## Setting the in-plane stress of Zr2Ti3N5 (C2/m) by varying the biaxial strain in the (001) plane

Sought: the biaxial strain in the (001) plane that brings the in-plane stress of Zr2Ti3N5 (C2/m) to 4.512 GPa, within 0.900 GPa. Each run uses LDA in CP2K 2026.2. The available settings are -1.5, -0.75, +0.75 and +1.5 %. No other setting can be run.

First, -1.5 %: the run gives -9.720 GPa. It is known that more stretching needs more tensile stress. Because the current value is too low, the next run used -0.75 % and obtained -4.678 GPa. A linear estimate puts the target at roughly +0.62 %, so the next run is at +0.75 %, the closest setting. It gives 4.468 GPa. This is within the tolerance. The search is complete after three runs.